We have 10 crystals of space group Cc and want one with a bulk modulus of 171 GPa, give or take 6 GPa. The bulk modulus is calculated with PET-MAD-S 1.6+D3(BJ), using UPET 0.3.1, for one crystal at a time. From earlier calculations we already know the formation energy of every candidate. These values are collected in the following table.

| candidate | formation energy (eV/atom) |
|---|---|
| ZnCdSb3I | -0.25 |
| Al3As2P | -0.63 |
| YAlGaN3 | -1.40 |
| AlAuSeS | -0.73 |
| TaNbP2 | -1.11 |
| MgAg2GeTeS3 | -0.58 |
| GaInSb2 | -0.18 |
| YGaInN3 | -0.87 |
| Hg4Se3S | -0.25 |
| AlCuSeS | -0.88 |

The search is guided by a trend seen in earlier results for crystals of space group Cc, where a higher formation energy mostly goes with a lower bulk modulus.

We begin with Hg4Se3S, which gives 22 GPa.

To bring the result up, we pick a crystal with a lower formation energy, namely TaNbP2 at -1.11 eV/atom. The calculation gives 172 GPa.

This crystal is the one we were looking for, since its result lies within the tolerance of the target.